**Locating the pressure at which MoH3F3 (R3m) attains a given exciton binding energy**

Using VASP with G0W0+BSE, we determine the pressure at which the exciton binding energy of MoH3F3 (R3m) comes to 2.13 eV, allowing a tolerance of 0.01 eV. The geometries were taken from a preceding relaxation with HSE06+D3. Runs are limited to 0, 4, 8 and 12 GPa, and no intermediate settings are available.

We begin at 0 GPa, which gives 2.31 eV. A value that is too high at the outermost setting leaves only one direction for the search. The next run therefore used 8 GPa, and the value obtained was 2.18 eV. A straight line through the last two runs reaches the target at about 11.1 GPa. The nearest available setting is 12 GPa, which gives 2.13 eV. This lies within the tolerance, and the search is complete after three runs in total.